Finding the strain along [0001] under uniaxial stress that gives GaInP2 (P3m1) a chosen volume per atom

This search looks for the strain along [0001] under uniaxial stress that gives GaInP2 (P3m1) a volume per atom of 23.079 Å³. The tolerance is 0.020 Å³. Each run uses PET-OMAD-S in UPET. Only 0, +1.2, +2.4 and +3.6 % can be used. Other settings are not available for runs.

The first run is at 0 %. It gives 22.750 Å³. So far the result is too low. Since stretching a crystal usually gives it more volume, the search moves to +1.2 %. That run gives 22.906 Å³.

A linear estimate from the last two runs points to about +2.5 %. The closest setting that can be used is +2.4 %. The result there is 23.073 Å³. That is close enough to 23.079 Å³. No further runs are needed.